## Finding the thickness of a film with (010) faces at which MgCd3Se2S2 (Cm) reaches a set band gap

Using PBEsol in Quantum ESPRESSO, runs at several settings of thickness of a film with (010) faces are made until the band gap of MgCd3Se2S2 (Cm) lies within 0.03 eV of 1.70 eV. At settings other than 4.2, 6.3, 8.4 and 10.5 Å, no runs are possible.

Run one is made at 6.3 Å and gives 1.88 eV. The result lies above the target. To find the direction, a second run is made at 8.4 Å: 1.81 eV. The value moved toward the target without reaching it. Going further, to 10.5 Å, gives 1.69 eV. Here the result meets the target of 1.70 eV within the tolerance, and the search is finished.